For Si4SnC (Imm2), the biaxial strain in the (001) plane is sought at which the density of states near the Fermi level equals 0.140 states/eV per atom, with a tolerance of 0.009 states/eV per atom. The values are obtained from calculations with rSCAN in VASP. Prior to these calculations, the structures were relaxed with r2SCAN. The set of permitted settings comprises -3.6, -2.4, -1.2 and 0 % and nothing beyond these.

An initial calculation at -1.2 % yields 0.157 states/eV per atom.

The value exceeds the target, but one run gives no indication of the direction to take. A second run at 0 % gives 0.113 states/eV per atom.

Although the results for the adjacent settings -1.2 % and 0 % enclose the target of 0.140 states/eV per atom, both lie outside the tolerance. Of the two, -1.2 % gives the closer value, 0.157 states/eV per atom. On a linear interpolation the target would be reached at about -0.7 %.